## Finding a crystal with a set maximum atomic spin moment among crystals that contain cadmium

Among 11 crystals that contain cadmium, which reaches a maximum atomic spin moment of 7.15 μB to within 0.20 μB? VASP 6.6.1 calculations with r2SCAN, one candidate at a time, will tell.

For every candidate, the mean nearest-neighbour distance is already available from previous calculations and is listed below.

```
candidate           mean nearest-neighbour distance (Å)
CdCoC2O6 (R-3)                                    1.473
Cs4CdNi3F12 (R-3m)                                2.235
VCdO3 (Cmmm)                                      1.893
Cd5CuO6 (P31m)                                    2.093
Mn2CdSe2S (Imm2)                                  2.490
MgCdCo2O4 (Pm)                                    1.990
Cr2CdSe4 (spinel)                                 2.562
MnCdTe2 (Cm)                                      2.762
Zn2CdCuO4 (P3m1)                                  1.987
MgCdCu2O4 (Pm)                                    1.975
GdCd (CsCl type)                                  3.256
```

Earlier results for crystals that contain cadmium show that those with a larger mean nearest-neighbour distance mostly have a larger maximum atomic spin moment. This guides the choice of candidates.

1. First run: VCdO3, giving 1.08 μB.
2. Below the target. Next is GdCd, whose mean nearest-neighbour distance is larger at 3.256 Å, with a result of 7.02 μB.

The crystal fits the target 7.15 μB. The search is finished.